Using LDA in SIESTA 5.4.2, we look for the biaxial strain in the (0001) plane that gives GaBN2 (P3m1) a volume per atom of 8.57 Å³, within 0.03 Å³. Only a discrete set of settings can be examined here, namely -2, -1, 0, +1 and +2 %.

Starting at 0 %, we find 8.43 Å³. The value so far is too low. Since stretching a crystal usually gives it more volume, the next setting lies on the side that corrects this, and it is +2 %. It gives 8.72 Å³. A straight line through the last two runs reaches the target at about +1.0 %. The nearest setting available is +1 %, which gives 8.57 Å³. This is close enough to the target, and no further run is needed.